Screening crystals of space group F-43m that contain oxygen for a target maximum zone-centre phonon frequency without LO shift

The question is which of 11 crystals of space group F-43m that contain oxygen has a maximum zone-centre phonon frequency without LO shift of 991 cm⁻¹, within 20 cm⁻¹. The maximum zone-centre phonon frequency without LO shift is calculated for one candidate at a time with SevenNet-l3i5 in SevenNet. The following table lists the previously calculated volume per atom of each candidate.

```
candidate   volume per atom (Å³)
SrLiZrNbO6                 13.76
ZnGa4CdO8                  11.41
MgSc4ZnO8                  12.22
HgSO4                      26.32
ZnAl4CdO8                  10.33
Al4CdSnO8                  11.31
MgZnIn4O8                  13.28
BaSrHfPbO6                 15.27
BaNaLaTeO6                 14.16
ZnIn4CdO8                  13.91
KCaZrNbO6                  13.91
```

The choice was guided by a trend seen in earlier results for crystals of space group F-43m that contain oxygen: a larger volume per atom mostly comes with a higher maximum zone-centre phonon frequency without LO shift.

For MgSc4ZnO8, taken as the first candidate, 588 cm⁻¹ is obtained. As the result is below the target, HgSO4 was chosen next for its larger volume per atom (26.32 Å³). This gives 1027 cm⁻¹. To bring the result down, BaSrHfPbO6 was tried, having a smaller volume per atom of 15.27 Å³. It gives 751 cm⁻¹. The search is concluded without a match. Based on the results so far and the selection rule used, the sought crystal should have a volume per atom between 15.27 Å³ and 26.32 Å³, but none of the untried candidates falls in that range. The closest result, 1027 cm⁻¹, was obtained for HgSO4.